## Screening crystals of two elements for a chosen value of band gap

We search 13 crystals of two elements for a band gap of 2.4 eV, within 0.1 eV, calculating one candidate at a time with revPBE+D4 in VASP.

We begin from the volumes per atom obtained in earlier calculations, shown for each candidate in the table that follows.

```
candidate           volume per atom (Å³)
CeO2 (fluorite)                     13.3
InSe (C2/m)                         25.6
SnSe (rock salt)                    26.4
NaCl (CsCl type)                    21.5
ZnS (wurtzite)                      19.3
CdS (zinc blende)                   25.1
ZnSe (zinc blende)                  22.6
GaAs (zinc blende)                  22.4
K2S (antifluorite)                  35.2
NiO (rock salt)                      9.2
BiTe (rock salt)                    32.7
HgSe (zinc blende)                  29.5
CuI (zinc blende)                   26.4
```

For crystals of two elements, earlier results indicate that the volume per atom and the band gap mostly move in opposite directions, with a larger volume per atom going with a smaller band gap. We let this guide the search.

1. For the first candidate, CdS, the calculation gives 1.3 eV.
2. Since the result is below the target, we turn to a crystal with a smaller volume per atom, namely ZnS (19.3 Å³). It gives 2.4 eV.

The search is thus finished after two runs, since this crystal is the one we set out to find.